Which share of Te replaced by Se gives BeCu2GeTe4 (I-4) a formation energy of -0.346 eV/atom, within 0.010 eV/atom? Calculations with r2SCAN, carried out in the unnamed plane-wave code, settle this. Calculations are available only at 0, 25, 50, 75 and 100 %.

Starting at 25 %, the calculation returns -0.256 eV/atom.

The target lies below this value. A second run at 50 % is needed to see which way the value moves. It returns -0.306 eV/atom.

A linear estimate from the last two results points to about 70 %. The closest setting that can be used is 75 %. It yields -0.379 eV/atom.

The settings 50 % and 75 % are neighbours, and their results enclose the target of -0.346 eV/atom. Both fall outside the tolerance. Of the two, 75 % is closer, with -0.379 eV/atom. The target would be reached at about 64 % on a straight line between them.

The following table summarizes every run in chronological order.

```json
[
  {"share replaced (%)": 25, "formation energy (eV/atom)": -0.256},
  {"share replaced (%)": 50, "formation energy (eV/atom)": -0.306},
  {"share replaced (%)": 75, "formation energy (eV/atom)": -0.379}
]
```